The search varies the strain along [001] under uniaxial stress until the effective hole mass of Si2N2O (Cmc2_1) matches 2.29 mₑ within 0.01 mₑ, using MS2 in GPAW 26.7.0. The crystal structures come from an earlier relaxation with a different method, PBEsol. Only the settings -1, 0, +1 and +2 % are available for this search.

The search begins at +1 %, which yields 2.33 mₑ. This is above the target. One run does not show which way to move, so a second run follows at 0 %. It gives 2.38 mₑ. A linear estimate from the last two runs puts the target near +1.8 %. The run at +2 %, the closest setting available, gives 2.29 mₑ. This result is close enough to 2.29 mₑ, and the search ends after three runs.

For reference, the table lists each run in the order in which it was performed.

| strain (%) | hole mass (mₑ) |
|---|---|
| 1 | 2.33 |
| 0 | 2.38 |
| 2 | 2.29 |